This search seeks the strain along [100] under uniaxial stress for which AgNO2 (Imm2) has a volume per atom of 13.12 Å³, with a tolerance of 0.01 Å³. Each run is an r2SCAN+D3(BJ) calculation performed in the unnamed code. Within this study, a crystal can be evaluated at -1.2, 0, +1.2 and +2.4 % only.

The search begins at 0 %, where the result is 13.03 Å³. The result up to this point is too low. Given that stretching a crystal usually gives it more volume, the setting +1.2 % is examined next. It gives 13.11 Å³. The target of 13.12 Å³ is thereby met within the tolerance, and the search stops here.